Tuning the lattice parameter a of Co2Pt3Si10 (I4/mmm) through the pressure

To find out at which pressure the lattice parameter a of Co2Pt3Si10 (I4/mmm) equals 3.8487 Å to within 0.0020 Å, a series of PBEsol calculations was run in VASP. Only the settings 0, 1.5, 3, 4.5 and 6 GPa were available for the runs.

A first run was made at 0 GPa and gave 3.8605 Å.

Physics gives a clear hint here: pressure usually shortens the lattice parameters. With the value too high, the next setting to try was 1.5 GPa, and it produced 3.8479 Å.

This meets the target of 3.8487 Å within the tolerance, which brought the search to an end.

If one interpolates between the runs, the value of exactly 3.8487 Å would lie at about 1.40 GPa.